Screening of indium-doped crystals that contain tellurium for a target change in volume per atom

Calculations with PET-OMAD-S in UPET 0.3.1 are made, candidate by candidate, to find which of 8 indium-doped crystals that contain tellurium reaches a change in volume per atom of 0.5 % within 0.1 %. The table below lists the distance to the site's neighbours of each candidate, taken from earlier calculations.

| candidate | crystal structure | defect | mean distance to neighbours (Å) |
|---|---|---|---|
| HgCdTe2 | Cm | In-doped, cell of 36 atoms | 2.8269 |
| Cd6TeSeS4 | P3m1 | In-doped, cell of 36 atoms | 2.5249 |
| Cd4HgTe5 | I-4 | In-doped, cell of 30 atoms | 2.8237 |
| GeTe | R3m | In-doped, −1.5% biaxial strain in the (0001) plane, cell of 32 atoms | 3.0101 |
| Zn2TeSe | R3m | In-doped, cell of 28 atoms | 2.7134 |
| Cd4Te3Se | Pm | In-doped, cell of 32 atoms | 2.7541 |
| CdHgTeSe | R3m | In-doped, cell of 28 atoms | 2.7483 |
| SnTe | I4/mmm | In-doped, +1% biaxial strain in the (001) plane, cell of 32 atoms | 3.1444 |

Earlier results for indium-doped crystals that contain tellurium show that those with a larger distance to the site's neighbours mostly have a smaller change in volume per atom. For indium-doped crystals that contain tellurium, this is used to guide the choice.

Calculation of the first candidate, In-doped Zn2TeSe, yields 2.2 %.

A larger distance to the site's neighbours is sought because the last value is too high. The candidate In-doped SnTe (3.1444 Å) is taken and gives −0.2 %.

A linear estimate from the last two results places the target at a distance to the site's neighbours near 3.0187 Å. The closest remaining candidate is In-doped GeTe, at 3.0101 Å, which yields 0.3 %.

A smaller distance to the site's neighbours is sought because the last value is too low. The candidate In-doped HgCdTe2 (2.8269 Å) is taken and gives 0.5 %.

This result is close enough to 0.5 %, and the crystal is taken as the one sought. In total, four runs were made.